### Finding the biaxial strain in the (0001) plane that gives WMoN2 (P-3m1) the volume per atom I want

The aim is to locate the biaxial strain in the (0001) plane for which the volume per atom of WMoN2 (P-3m1) comes to 10.006 Å³ within 0.020 Å³, using PBEsol in Quantum ESPRESSO 7.5. Keep in mind that the available settings are limited to 0, +1.2, +2.4 and +3.6 %.

At 0 %, the first result is 9.858 Å³. The value so far is too low, and since stretching a crystal usually gives it more volume, the next setting to try is +1.2 %, which gives 10.019 Å³. This is close enough to the target of 10.006 Å³, and the search ends after two runs. An interpolation between the calculated points places exactly 10.006 Å³ at about +1.10 %.